The goal is a band gap of 4.336 eV, within 0.200 eV. We test 14 crystals of space group R3 one by one, using rSCAN in VASP 6.6.1. Before these calculations, all structures had been relaxed with PBEsol.

The table lists the mean atomic mass of each candidate, which is already known.

| candidate | mean atomic mass (u) |
|---|---|
| HfZn2SnO6 | 52.4 |
| ScFe2BiO6 | 46.2 |
| Sc4AlGa3O12 | 30.4 |
| ScAl3O6 | 22.2 |
| Y3SbO6 | 48.4 |
| In3SbO6 | 56.2 |
| Al4NiPt3 | 94.0 |
| YScAl2O6 | 28.4 |
| ScAl2InO6 | 31.0 |
| La5YO9 | 61.8 |
| AlFeBi2O6 | 59.7 |
| TiFe2BiO6 | 46.5 |
| Li2WSnTe6 | 108.2 |
| ScGa3O6 | 35.0 |

For crystals of space group R3, mean atomic mass and band gap mostly move in opposite directions in earlier results. A higher mean atomic mass therefore suggests a smaller band gap.

First, AlFeBi2O6: the band gap is 1.696 eV. Since this is too low, a crystal with a lower mean atomic mass is taken next: YScAl2O6, with a mean atomic mass of 28.4 u, which gives 5.145 eV. Linear estimate: a mean atomic mass of about 35.7 u. Nearest remaining candidate: ScGa3O6, at 35.0 u. Result: 4.017 eV. A linear estimate from the last two results points to a mean atomic mass near 33.1 u. The closest remaining candidate is ScAl2InO6 (31.0 u). Its result is 4.141 eV. This crystal is the one sought, and the search stops.